**Finding the strain along [0001] under uniaxial stress that gives HfB2 (P6/mmm) the required density**

We want the strain along [0001] under uniaxial stress at which HfB2 (P6/mmm) has a density of 11.293 g/cm³, to within 0.010 g/cm³. The runs below use r2SCAN in GPAW. Only the settings -1.6, -0.8, 0, +0.8 and +1.6 % can be used here, so any value in between has to be judged from these runs.

At -0.8 %, the result is 11.230 g/cm³. The current value is too low, and stretching a crystal usually lowers its density. This points to -1.6 % as the next setting. The run gives 11.286 g/cm³. This falls inside the tolerance, so no further runs are needed. In total the search took two runs.